I ask which of 13 crystals that contain lithium has a band gap of 5.06 eV, within 0.20 eV, and calculate the band gap one candidate at a time with PBE in GPAW with local orbitals. Before these calculations, I relaxed the crystal structures with a different method, PBEsol. The mean atomic mass is already known for every candidate and is listed below.

```
candidate   structure  mean atomic mass (u)
LiAl4Cu3O8         C2                 27.09
LiBiO3           R-3c                 52.78
LiCuBr2        Pmn2_1                 57.57
Li2MgPb      P6_3/mmc                 61.35
LiPN2           I-42d                 16.48
LiTaO3            R3c                 47.18
Li4SiO4           P-1                 13.32
Li4GeO4           P-1                 18.27
NaLiN2O6          R-3                 15.39
Li4GaAu2As        R3m                 70.79
Li2VS2           Fmm2                 25.79
Li2VSe2          Fmm2                 44.55
LiCuCl2        Pmn2_1                 35.35
```

In earlier results for crystals that contain lithium, candidates with a higher mean atomic mass mostly showed a smaller band gap. I choose the next candidate accordingly. The first candidate is LiBiO3, for which I obtain 0.62 eV. Since the value is too low, the next candidate should have a lower mean atomic mass. I take Li4SiO4 (13.32 u), which yields 5.03 eV. The value agrees with 5.06 eV within the tolerance, so this crystal is the answer to the search.